# A chosen ionisation energy sought among films with (11-20) faces that contain nitrogen

Sought among 15 films with (11-20) faces that contain nitrogen: an ionisation energy of 5.8 eV, within 0.1 eV. Candidates are calculated one at a time with r2SCAN in the unnamed code.

Earlier calculations give the band gap of each candidate:

```
candidate,crystal structure,film,band gap (eV)
Sc2AlInN4(11-20),R-3m,6.3 Å,1.0
Y2ScGaN4(11-20),R3m,8.2 Å,1.1
AlGaAsN(11-20),P3m1,7.2 Å,0.9
InN(11-20),wurtzite,5.4 Å,0.6
MgGeN2(11-20),P3m1,6.4 Å,1.5
ZrZnN2(11-20),P3m1,4.9 Å,2.0
AlBPN(11-20),P3m1,7.9 Å,2.1
Al6GaIn2N9(11-20),–,"10 Å, Ga at the surface",1.8
Al2InN3(11-20),P3m1,9.8 Å,1.5
MgMoN2(11-20),P6_3/mmc,7.2 Å,0.2
Al2In2P3N(11-20),P3m1,3.8 Å,2.4
ZnMoN2(11-20),P6_3/mmc,5.8 Å,0.2
Al3InN4(11-20),P3m1,4.8 Å,1.4
In5P3N2(11-20),R3m,7.8 Å,0.9
Y3In2N5(11-20),R-3m,5.2 Å,0.3
```

In earlier results for films with (11-20) faces that contain nitrogen, band gaps and ionisation energies mostly rise together: a larger band gap usually means a higher ionisation energy. This guides the choice.

Starting with AlBPN(11-20): ionisation energy 5.3 eV. Below the target, so a larger band gap is tried next. Al2In2P3N(11-20), at 2.4 eV, gives 5.8 eV. This crystal is the one looked for, and the search ends here.